Among 9 crystals of space group C2, one with a density of 2.80 g/cm³, within 0.10 g/cm³, is sought. Calculations use PBE+D4 in CP2K, for one candidate at a time. The mean atomic mass of each candidate is already known. The table lists it.

<table>
<tr><th>candidate</th><th>mean atomic mass (u)</th></tr>
<tr><td>Au4N3F3</td><td>89</td></tr>
<tr><td>Cu2IN</td><td>67</td></tr>
<tr><td>AlGaCl6</td><td>39</td></tr>
<tr><td>RbKBi2O4</td><td>76</td></tr>
<tr><td>Cu2NCl</td><td>44</td></tr>
<tr><td>SeS2</td><td>48</td></tr>
<tr><td>Se2S</td><td>63</td></tr>
<tr><td>Zn2Cd4Te4SeS</td><td>100</td></tr>
<tr><td>Te5Se</td><td>119</td></tr>
</table>

Earlier work on crystals of space group C2 shows a trend. A higher mean atomic mass mostly comes with a higher density. The next candidate is chosen with this in mind.

We start with RbKBi2O4. The calculated density is 6.13 g/cm³. This is too high. So a crystal with a lower mean atomic mass is next: AlGaCl6, with a mean atomic mass of 39 u. It gives 2.83 g/cm³. This crystal meets the target of 2.80 g/cm³. No more candidates need testing.